This page records a search for the biaxial strain in the (001) plane that gives GeO2 (rutile) a band gap of 1.134 eV, within 0.020 eV. All runs were made with PBE in CP2K. Runs may be carried out at -3.6, -2.4, -1.2 and 0 %, and at no other settings.

A starting run at 0 % yields 0.833 eV. Too low a value was returned by the first run, made at an extreme setting. This left settings on a single side, of which -2.4 % was taken next. It gave 1.020 eV.

The last two runs are joined by a straight line, which meets the target at about -3.9 %. The nearest setting, -3.6 %, gives 1.148 eV. The result lies close enough to the target, and no further runs are needed. In total, three runs were made.